**Which pressure gives AlSb (zinc blende) the wanted mean nearest-neighbour distance**

The target is a mean nearest-neighbour distance of 2.6639 Å for AlSb (zinc blende), with a tolerance of 0.0010 Å. The setting varied is pressure. Each run is an rSCAN calculation in GPAW. The settings that can be computed are 0, 0.5, 1 and 2 GPa.

The search starts at 0 GPa. The result there is 2.6713 Å.

The value so far is too high. It is known that pressure usually brings the atoms closer together. The next setting is therefore 1 GPa. It gives 2.6560 Å.

The last two points, joined by a straight line, meet the target at about 0.48 GPa. The closest setting on offer is 0.5 GPa. There the value is 2.6635 Å.

That is within the allowed distance from 2.6639 Å. The search is complete.

Each run from the text above appears in the following table. Rows follow the order of the runs.

```
pressure (GPa)  mean nearest-neighbour distance (Å)
0                                            2.6713
1                                            2.6560
0.5                                          2.6635
```